The question for W3MoSe8 (P-6m2) is which strain along [11-20] under uniaxial stress gives a minimum direct gap of 1.772 eV within 0.006 eV. Runs with HSE06@PBE in GPAW 26.7.0 settle it. The crystal structures had been relaxed with rev-vdW-DF2 before these calculations. Runs are possible only at 0, +1, +2 and +3 %, so the answer is limited to these settings.

A first run at 0 % yields 1.899 eV. Run one was made at the edge of the available settings. Its value was too high, which leaves settings on one side only. Setting +1 % comes next and gives 1.854 eV. Drawing a straight line through the last two points gives about +2.8 %. The nearest setting we can use, +3 %, yields 1.772 eV. With this, the target is met and the search is complete.